The search concerns BiSCl (Pnma): which strain along [010] under uniaxial stress gives a mean nearest-neighbour distance of 2.7431 Å, within 0.0007 Å? It is carried out with PBE+D3(BJ) in VASP 6.6.1. The available settings are limited to -4.5, -3, -1.5 and 0 %.

The first run is made at 0 %. Result: 2.7296 Å. An extreme setting was used first and produced a result below the target. Only one side of the range is left to search. -3 % gave 2.7385 Å. The last two runs, joined by a straight line, point to about -4.6 %. At -4.5 %, the nearest available, 2.7436 Å is obtained. With this, the target of 2.7431 Å is matched within the tolerance. The search ends here.